Selecting a candidate by net spin moment per atom from films with (100) faces

Question: which of 14 films with (100) faces has a net spin moment per atom of 0.249 μB, within 0.050 μB? The net spin moment per atom is calculated for one candidate at a time with r2SCAN in VASP. Before these calculations, all structures were relaxed using PBEsol.

For each candidate, the density of states near the Fermi level is already known from earlier calculations:

```
candidate         crystal structure                     film  DOS within 0.2 eV of the Fermi level (states/eV per atom)
Hf3TiTa2Si4(100)                  –  14 Å, Ti at the surface                                                       0.53
Mn2Ga5(100)                  P4/mbm                    4.3 Å                                                       0.62
Fe2BiAs3(100)                     –  10 Å, Bi at the surface                                                       0.57
CoPdGe(100)                  P4/nmm                    7.1 Å                                                       0.55
FeNi3(100)                     Pmmn                    8.0 Å                                                       0.79
Co3Pd(100)                     Imm2                    7.7 Å                                                       0.73
Fe2As(100)                   P4/nmm                    8.9 Å                                                       0.80
CoPd(100)                      Pmmn                    6.6 Å                                                       0.79
EuRh2As2(100)                I4/mmm                    4.0 Å                                                       1.08
TaVN(100)                    P4/nmm                    6.1 Å                                                       0.48
TiVO4(100)                  P-42_1m                    4.6 Å                                                       0.25
CoNi6(100)                     C2/m                   14.9 Å                                                       1.09
CeAgSb2(100)                 P4/nmm                    4.4 Å                                                       0.37
FeNi4Pd2(100)                  C2/m                    4.2 Å                                                       0.94
```

Guided by earlier results for films with (100) faces, where a higher density of states near the Fermi level mostly came with a larger net spin moment per atom, the search picks candidates accordingly.

1. A first calculation for Co3Pd(100) returns 1.495 μB.
2. With the result too high, the search moves to TiVO4(100), whose density of states near the Fermi level is 0.25 states/eV per atom, a lower value. It yields 0.167 μB.
3. The next choice follows a straight line through the last two results, which reaches the target at a density of states near the Fermi level near 0.28 states/eV per atom. Nearest remaining is CeAgSb2(100) (0.37 states/eV per atom), with 0.259 μB.

This is the crystal the search was looking for, so it ends here.